The aim is to find the biaxial strain in the (001) plane that gives YScGa2O6 (P2_1/c) a band gap of 2.25 eV, within 0.01 eV. This is worked out with a series of calculations using LDA in VASP 6.6.1. These calculations start from structures that had already been relaxed with another method, PBEsol. Only -3, -2, -1 and 0 % are available as settings for the runs.

A first calculation at -1 % yields 2.33 eV. The value is above the target, and it is not yet clear which way the setting should change. At 0 % the result is 2.25 eV. That is within the tolerance, so the search ends here after two runs.